Crystals that contain cadmium: search for a crystal with the required Debye temperature

The task was to find which of 13 crystals that contain cadmium has a Debye temperature of 297 K, within 5 K. The Debye temperature was calculated for one candidate at a time with PET-OMAD-S in UPET 0.3.1.

Earlier calculations had given the following values of volume per atom for the candidates.

| candidate | structure | volume per atom (Å³) |
|---|---|---|
| Cd4Te3Se | P-43m | 32.67 |
| Cd2SeS | Pmn2_1 | 26.38 |
| Mg2Zn2CdTe5 | I-4m2 | 31.30 |
| Li4Cd2GeSnS8 | Pm | 21.61 |
| Cd5Se4S | R3m | 27.43 |
| CdP4 | P2_1/c | 20.10 |
| CdPtF6 | R-3 | 13.97 |
| CdSnSe2 | R-3m | 24.32 |
| Ca2MgCd3Sb4 | Cm | 27.75 |
| Mg4CdS5 | I-4m2 | 22.96 |
| BeCdSi2As4 | I-4 | 21.17 |
| Cd2TeS | P-4m2 | 29.20 |
| CdPbSe2 | P4/mmm | 25.50 |

For crystals that contain cadmium, earlier results indicated that the Debye temperature was mostly lower where the volume per atom was larger. The search made use of this.

Cd4Te3Se was calculated first. Its Debye temperature came out at 158 K.

Since the value fell short of the target, CdP4 was chosen for its smaller volume per atom of 20.10 Å³. The result was 296 K.

This crystal fulfilled the target, 297 K, and the search ended after two runs.